This search goes through 15 crystals of space group Amm2 to find a minimum direct gap of 2.48 eV, within 0.10 eV. One candidate is calculated at a time, using PBEsol in VASP 6.6.1. The volume per atom of each candidate is known from earlier calculations:

| candidate | volume per atom (Å³) |
|---|---|
| TaVP2O10 | 13.0 |
| SrHf2PbO6 | 13.7 |
| HfTiSn2O6 | 13.3 |
| CsPbI3 | 47.2 |
| TaPb2AsO6 | 14.6 |
| Li8GeSnO8 | 10.0 |
| Li8SiGeO8 | 9.3 |
| Al5GaN6 | 10.0 |
| MgHfTiO5 | 12.2 |
| TaNbAg2O6 | 16.7 |
| ZnCdS2O8 | 11.8 |
| TaSb2PO10 | 14.7 |
| Ge2Pb4TeSe4S | 27.1 |
| Al2GaInN4 | 11.9 |
| Na3TaNb2O9 | 12.3 |

Earlier results for crystals of space group Amm2 show that those with a larger volume per atom mostly have a smaller minimum direct gap. This guides the choice of the next candidate.

The search starts with Al5GaN6, which gives 2.78 eV. The result is above the target. A crystal with a larger volume per atom is next, Na3TaNb2O9 at 12.3 Å³, and it gives 2.52 eV. This crystal meets the target, which ends the search after two runs.